Here the goal is a density of states near the Fermi level of 0.590 states/eV per atom for WC (WC type), to within 0.010 states/eV per atom, by adjusting the thickness of a film with (11-20) faces. I did the calculations with PBE in VASP. The only settings I can do runs at are 5.8, 7.3, 8.8 and 10.2 Å.

My first run was at 8.8 Å, which gives 0.393 states/eV per atom. That is too low, and one run doesn't tell me which way to go, so I made a second run at 7.3 Å. It gives 0.404 states/eV per atom. Right direction, not far enough. Going on to 5.8 Å gives 0.593 states/eV per atom. That meets the target within the tolerance, after three runs.